This search varies the pressure for Ga2CuAgSe4 (I-4) until its lattice parameter c comes within 0.0200 Å of 10.9920 Å. Each run uses PBEsol in VASP 6.6.1. Runs are possible only at 0, 1.5, 3 and 6 GPa.

Starting at 1.5 GPa, the calculation returns 11.0788 Å. The current result is too high. It is known that pressure usually shortens the lattice parameters. This points to 3 GPa, which gives 10.9990 Å. The value falls within the tolerance. No further run is needed.